We look for the share of Si replaced by Sn that gives Si2GeN4 (P2_1/m) a band gap of 2.38 eV, within 0.20 eV. Each run is an mBJ calculation in VASP 6.6.1. The atom positions and cell shapes come from an earlier relaxation with PBEsol. Runs were possible at a fixed set of settings only. These were 0, 25, 50, 75 and 100 %.

We start at 50 %. The result is 2.86 eV.
That is too high. One run does not show which way to go, so we try 25 %. It gives 3.61 eV.
A linear estimate from the last two results points to about 66 %. We run the closest setting, 75 %, and get 1.97 eV.
Between 50 % and 75 % there are no other settings to try. Their results fall on either side of 2.38 eV, but neither is close enough. The nearer one is 75 %, which gives 1.97 eV. A straight line between the two results crosses the target at about 63 %.